**Density of ScAl4InN6 (Cm) as a function of biaxial strain in the (001) plane: locating a target value**

For ScAl4InN6 (Cm), the biaxial strain in the (001) plane is sought at which the density equals 4.22 g/cm³ within 0.01 g/cm³. The search uses CHGNet 0.3.0+D3(BJ) as implemented in the chgnet package. It should be borne in mind that the workflow permits runs at -3, -1.5, 0, +1.5 and +3 % alone.

The search begins at 0 %, where the value is 4.16 g/cm³. It is known that stretching a crystal usually lowers its density. With the present value too low, the search therefore moves to -1.5 %, which returns 4.22 g/cm³. The target is reached to within tolerance, and the search ends.